The question is which of 11 crystals of space group R-3m has a density of 9.52 g/cm³, within 0.30 g/cm³. The density is calculated for one candidate at a time with PBEsol in Quantum ESPRESSO 7.5.

The mean atomic mass is already known for each candidate and is listed in the following table.

| candidate | mean atomic mass (u) |
|---|---|
| CsCdCl3 | 70.3 |
| Zn2TeSe | 84.3 |
| Hf2WMo2C5 | 79.3 |
| NaYF4 | 31.3 |
| ScAuO2 | 68.5 |
| W4Mo | 166.3 |
| Ti3NbN4 | 36.6 |
| CoPd | 82.7 |
| AlCu2Pt | 87.3 |
| Co5Cu3 | 60.7 |
| SiGe | 50.4 |

Earlier results for crystals of space group R-3m show that those with a higher mean atomic mass mostly have a higher density. This guides the choice of candidates.

The search starts with Hf2WMo2C5, for which the calculation gives 12.04 g/cm³. Because the result lies above the target, the choice falls on a crystal with a lower mean atomic mass, namely Co5Cu3 (60.7 u). The calculated value is 9.38 g/cm³. This satisfies the tolerance, so the crystal is the one sought. The search required two runs in total.